**Matching the minimum direct gap of SiO2 (rutile) to a target through the biaxial strain in the (001) plane**

Question: which biaxial strain in the (001) plane gives SiO2 (rutile) a minimum direct gap of 5.244 eV, to within 0.030 eV? Runs with VASP at the PBE level settle it. We can run at -1.5, 0, +1.5 and +3 % and at no other setting.

A first calculation at +3 % yields 4.624 eV.

Since the first run was already at an end of the range and came out too low, all remaining settings lie on one side. 0 % is next and gives 5.013 eV.

From a straight line through the last two runs, the estimate is -1.8 %. The run at -1.5 %, nearest to it, gives 5.257 eV.

This lies close enough to the target of 5.244 eV, and the search is complete after three runs.